Using r2SCAN in VASP, I searched for the shear strain between [110] and [001] at which the calculated minimum direct gap of Ba3ZrTi2O9 (P4/mmm) equals 2.279 eV to within 0.006 eV. Calculations can be carried out only at the following settings: 0, +1.5, +3 and +4.5 %.

The first run, at 0 %, gave 2.353 eV. Starting from an extreme setting gave a value that was too high. With every remaining setting on one side, +3 % was tried next, and the result was 2.275 eV. With this value inside the tolerance, I stopped the search after two runs in total. If I interpolate between the runs, I obtain about +2.85 % as the setting giving exactly 2.279 eV.